## Locating a wanted elastic constant C11 among crystals that contain indium

One candidate at a time, PBE+D3(BJ) calculations in GPAW 26.7.0 give the elastic constant C11 of 13 crystals that contain indium, with the aim of reaching 89.1 GPa within 2.0 GPa. For each candidate, the formation energy is already known from earlier calculations and is given below.

```
candidate	structure	formation energy (eV/atom)
InSbTeSe2	R3m	-0.297
In4Se3S	P3m1	-0.512
In4TeSe2S	P3m1	-0.442
Ga3InS4	P3m1	-0.684
GaInSe2	P-3m1	-0.504
GaInSe2	P-6m2	-0.510
GaIn3Se4	P3m1	-0.490
InSbSe3	R3m	-0.395
GaIn3Te4	P3m1	-0.272
GaInTeSe	P-3m1	-0.349
GaInS2	P6_3mc	-0.644
InTe	P6_3/mmc	-0.271
In2S3	R-3m	-0.667
```

Since earlier results for crystals that contain indium show that those with a higher formation energy mostly have a lower elastic constant C11, the formation energy of each candidate offered a guide to where its elastic constant C11 would lie.

The search starts with GaIn3Se4, which gives an elastic constant C11 of 69.5 GPa. The result is too low. Turning to a lower formation energy, the next candidate is GaInS2 (−0.644 eV/atom), which gives 89.1 GPa. This matches the target of 89.1 GPa, so the search stops with this crystal.